Among 9 crystals of space group Pmn2_1, the one with a minimum direct gap of 3.84 eV, within 0.20 eV, is sought. The minimum direct gap is calculated for one candidate at a time, with HSE06 in the unnamed code. Before these calculations, the structures had been relaxed with PBEsol.

Known values of mean atomic mass are given for all candidates in the following table.

| candidate | mean atomic mass (u) |
|---|---|
| Li3PO4 | 14.47 |
| CsRbPb2Cl6 | 84.55 |
| HfWO5 | 63.19 |
| SrCaH4 | 21.96 |
| Li3VO4 | 16.97 |
| CsRbPb2I6 | 139.42 |
| CsRbPb2Br6 | 111.22 |
| BaCaH4 | 30.24 |
| Li3TaO4 | 33.22 |

Earlier results are available for crystals of space group Pmn2_1. They show that those with a higher mean atomic mass mostly have a smaller minimum direct gap, and the candidates are chosen accordingly. For CsRbPb2I6, taken first, a minimum direct gap of 3.20 eV is found. The result is too low. A lower mean atomic mass is therefore sought. CsRbPb2Cl6 is chosen (84.55 u), and it gives 4.44 eV. A straight line through the last two results puts the target at a mean atomic mass of about 111.10 u. Of the crystals left, CsRbPb2Br6 comes nearest, with 111.22 u. It gives 3.78 eV. The crystal sought has therefore been found.